The aim is to find the biaxial strain in the (001) plane that brings the volume per atom of Ca4SbPO (I4mm) to 24.001 Å³, within a tolerance of 0.040 Å³. The calculations are carried out with PBE in VASP. Calculations could be carried out only at the following settings: -0.8, 0, +0.8 and +1.6 %.

A first calculation was made at 0 %. It gave 24.260 Å³. It is known that stretching a crystal usually gives it more volume. As the present value is too high, the search moved to -0.8 %, which gave 23.984 Å³. This result falls within the accepted tolerance around the target of 24.001 Å³. No further setting was tested.